The search looks for the thickness of a film with (11-20) faces that brings the band gap of MgZnSeS (P3m1) to 2.653 eV within 0.030 eV, using PBE calculations in GPAW 26.7.0. Each run must use one of the following settings: 4.1, 6.1, 8.1 and 10.1 Å.

Starting at 4.1 Å, the result is 3.083 eV. The value from the first run, made at an end of the range, is too high. The settings left all lie on one side. The next run uses 8.1 Å and yields 2.588 eV. The target lies between the results at 4.1 Å and 8.1 Å, so the next run is at 6.1 Å, between them. It gives 2.664 eV. With this result inside the tolerance, the search for 2.653 eV is complete.